The question was at which pressure the mean nearest-neighbour distance of BN (P-6m2) reached 1.4357 Å, within 0.0004 Å. We answered it with r2SCAN+rVV10 calculations in VASP. We could run the calculations at 0, 2, 4 and 8 GPa and at no other settings.

First we tried 0 GPa. That gave 1.4445 Å. We had a value that was too high. The physics was clear: pressure usually brings the atoms closer together. So 2 GPa came next. Its result was 1.4421 Å. A straight line through the last two runs reached the target at about 7.3 GPa. The nearest available setting was 8 GPa. It gave 1.4356 Å. This was within the tolerance. The search stopped.